Using PBE in Quantum ESPRESSO, we will search for the pressure at which the mean nearest-neighbour distance of LiCl (rock salt) comes to 2.517 Å, allowing a deviation of 0.007 Å. Before you choose, check which settings are available. The calculations exist only for 0, 2.5, 5 and 7.5 GPa.

Starting at 0 GPa, the result is 2.575 Å.
So far the value is too high. Since pressure usually brings the atoms closer together, the next setting should lie on the side this points to, so we try 2.5 GPa. It gives 2.517 Å.
We are now within the tolerance, which ends the search after two runs.